Here, 13 crystals that contain gallium are candidates, and the task is to find one whose longitudinal speed of sound is 4.03 km/s, within 0.10 km/s. Longitudinal speed of sound is calculated for each in turn with PBE+D3(BJ) in CP2K 2026.2. The table below lists the volume per atom of each candidate, taken from earlier calculations.

| candidate | volume per atom (Å³) |
|---|---|
| GaN (zinc blende) | 11.673 |
| AlGaIn2Sb4 (I-42m) | 32.144 |
| GaIn2N3 (I-4m2) | 14.416 |
| AlGaSbAs (R3m) | 25.967 |
| AlGaInP3 (Imm2) | 21.992 |
| GaInO3 (P6_3/mmc) | 11.955 |
| AlGaSbAs (Pm) | 25.985 |
| GaSb (zinc blende) | 29.074 |
| Ca2LiGa (Heusler) | 25.141 |
| Al2GaSb2As (P3m1) | 27.236 |
| GaPO4 (I-4) | 14.615 |
| GaInSb2 (R3m) | 32.350 |
| GaInSbP (Pmm2) | 27.281 |

Guiding the choice here is a trend from earlier results for crystals that contain gallium, in which a larger volume per atom mostly comes with a lower longitudinal speed of sound.

AlGaSbAs (Pm) is the first candidate. Its longitudinal speed of sound is 4.78 km/s.

AlGaIn2Sb4 follows, as its volume per atom of 32.144 Å³ is larger and the last result was too high. The result is 3.71 km/s.

Using a straight line through the last two results, the target volume per atom is about 30.302 Å³. Among the remaining candidates GaSb is closest, at 29.074 Å³, and yields 4.01 km/s.

That value lies within the tolerance, and the search among crystals ends here after three runs.